For Ca2Cr2O5 (Pbam), a volume per atom of 11.54 Å³ is targeted, with a tolerance of 0.03 Å³. The biaxial strain in the (001) plane is varied, and each setting is calculated with PBEsol in the unnamed code. Each calculation must use one of the settings -2, -1, 0, +1 and +2 %. Settings outside this list are not available.

The first run, at 0 %, gives 11.39 Å³.

The last result was too low. The correction follows from the fact that stretching a crystal usually gives it more volume. The next run was made at +1 %. This gave 11.52 Å³. The target was 11.54 Å³, and this result lies within the tolerance. The search therefore ends.